## Locating a wanted ionisation energy among films that contain aluminium

Calculations with PBEsol+D3(BJ) in VASP are used to search 9 films that contain aluminium for one whose ionisation energy comes to 5.71 eV, allowing a deviation of 0.06 eV, with one candidate calculated at a time. The crystal structures used in these calculations had previously been relaxed with PBEsol. Earlier calculations have already provided the band gap for every candidate, and these values are collected below.

| candidate | crystal structure | film | band gap (eV) |
|---|---|---|---|
| Al3InSb3As(11-20) | R3m | 4.3 Å | 0.832 |
| Al2Ga2In2Sb3As3(10-10) | – | 7 Å, Sb at the surface | 0.148 |
| AlGaInP3(11-20) | P3m1 | 4.0 Å | 1.907 |
| AlBN2(11-20) | P3m1 | 8.6 Å | 2.717 |
| AlGaAsN(11-20) | P3m1 | 10.6 Å | 0.298 |
| AlGa3In2As6(10-10) | P31m | 6.1 Å | 0.760 |
| AlGaInAs3(10-10) | – | 7 Å, As at the surface | 0.878 |
| GaAlAs2(010) | Pmc2_1 | 20.8 Å | 1.089 |
| AlN(10-10) | wurtzite | 5.4 Å | 2.539 |

For films that contain aluminium, earlier results indicate that a larger band gap mostly comes with a higher ionisation energy. This relation is used to direct the search.

The first candidate is GaAlAs2(010), and its ionisation energy is calculated to be 5.08 eV. With the value too low, the next choice is AlGaInP3(11-20), which has a larger band gap of 1.907 eV and gives 5.68 eV. It follows that this is the crystal being looked for, found after two runs.